Target: a density of 5.189 g/cm³ for Ga2SbAs (Pmm2), to within 0.005 g/cm³, by varying the biaxial strain in the (001) plane. Calculations were done with CHGNet 0.3.0 in the chgnet package. We can carry out calculations at -2, -1, 0, +1 and +2 %, and at no other settings.

Starting at 0 %, we obtain 5.237 g/cm³.

Because stretching a crystal usually lowers its density, a result that is too high calls for a move towards +1 %. That run gives 5.213 g/cm³.

A straight line through the last two runs reaches the target at about +2.0 %. The nearest available setting is +2 %, which gives 5.188 g/cm³.

That is within the tolerance of the target, so the search stops here.